**The effective electron mass of crystals of space group C2/m and the search for a target value**

Which of 16 crystals of space group C2/m has an effective electron mass of 0.39 mₑ, within 0.05 mₑ? To answer this, candidates are calculated one after another with r2SCAN in VASP 6.6.1.

Values of band gap from earlier calculations are collected for all candidates in the following table.

| candidate | band gap (eV) |
|---|---|
| Cd2Sn3O8 | 1.8 |
| Mg4Zn2CdO7 | 2.3 |
| AlB5O | 0.9 |
| Y4SiO8 | 4.1 |
| Ba2TaBiO6 | 2.8 |
| ZrHfSn2S8 | 0.7 |
| Pb2SO5 | 3.6 |
| InAlN2 | 2.1 |
| AlIn3N4 | 1.1 |
| AgPS3 | 1.6 |
| Mg3ZnS4 | 2.2 |
| Mg6CdHgF16 | 4.0 |
| HfTiO4 | 3.7 |
| ScIn2BN4 | 0.6 |
| MgZn2SnO4 | 1.1 |
| Sc4GeO8 | 3.9 |

The next candidate was chosen using a trend from earlier results for crystals of space group C2/m: a larger band gap mostly goes with a larger effective electron mass.

1. For the first candidate, AgPS3, the result is 1.42 mₑ.
2. Since the value is too high, the next candidate is ScIn2BN4, with a smaller band gap of 0.6 eV. Its result is 0.14 mₑ.
3. A straight line through the last two results puts the target at a band gap of about 0.8 eV. Of the remaining candidates, AlB5O comes nearest (0.9 eV), and it gives 0.36 mₑ.

This crystal meets the target within the tolerance, which ended the search after three runs.